Screening crystals with the half-Heusler structure that contain silicon to match a target longitudinal speed of sound

In this example we had 9 crystals with the half-Heusler structure that contain silicon and wanted to find one with a longitudinal speed of sound of 5.445 km/s, within 0.090 km/s. We calculated the longitudinal speed of sound with LDA in Quantum ESPRESSO 7.5, one candidate at a time. The mean atomic mass of each candidate was known beforehand and is listed below.

| candidate | mean atomic mass (u) |
|---|---|
| PtRhSi | 109 |
| TiNiSi | 45 |
| VRuSi | 60 |
| CoPtSi | 94 |
| LiAlSi | 21 |
| RuWSi | 104 |
| RuMoSi | 75 |
| PtIrSi | 138 |
| NbRuSi | 74 |

Among crystals with the half-Heusler structure that contain silicon, a higher mean atomic mass had mostly gone together with a lower longitudinal speed of sound in earlier results. This pattern helped us decide which candidate to try. The search started with TiNiSi. The calculation gave 7.680 km/s. We were above the target. Following the rule of thumb, we tried PtRhSi, whose mean atomic mass of 109 u is higher. The result was 5.423 km/s. This crystal met the target of 5.445 km/s within the tolerance, so we stopped.